Finding a target formation energy among crystals that contain gallium

In this exercise I search 10 crystals that contain gallium for a formation energy of −0.48 eV/atom, within 0.04 eV/atom, calculating one candidate at a time with r2SCAN in GPAW 26.7.0.

Below is the mean atomic mass of all candidates, known before the search.

```
candidate     structure  mean atomic mass (u)
AlGa2As3         Cmc2_1                 65.20
GaPt6Bi          P4/mmm                181.15
AlGaBi4Sb6           Pm                138.60
YGaPt             P-62m                117.90
Al2GaInTe3Se       Immm                 87.53
AlGaIn8Sb10          Cm                111.64
Al5GaSb6           Pmm2                 77.93
Hf3Ga2Cu4         P-62m                103.23
AgGaS2            P-4m2                 60.43
AlGaO3              R32                 28.94
```

Earlier results for crystals that contain gallium show that those with a higher mean atomic mass mostly have a higher formation energy. I use this to choose the next candidate.

1. The first candidate is Hf3Ga2Cu4, and its formation energy comes out as −0.36 eV/atom.
2. Too high. The next candidate should have a lower mean atomic mass, so I pick Al2GaInTe3Se (87.53 u), which gives −0.30 eV/atom.
3. Against the rule of thumb, Al2GaInTe3Se takes me further from the target. The mean atomic mass alone does not decide the result, and I go on. I need a lower value, so I go to a crystal with a lower mean atomic mass. For Al5GaSb6, with 77.93 u, I get −0.27 eV/atom.
4. The rule of thumb fails for Al5GaSb6, whose result moved away from the target. Clearly mean atomic mass does not decide everything. I continue. Since the value is too high, I move to AlGa2As3, whose mean atomic mass is lower at 65.20 u. The result is −0.51 eV/atom.

That fits −0.48 eV/atom within the tolerance, and the search ends after four runs.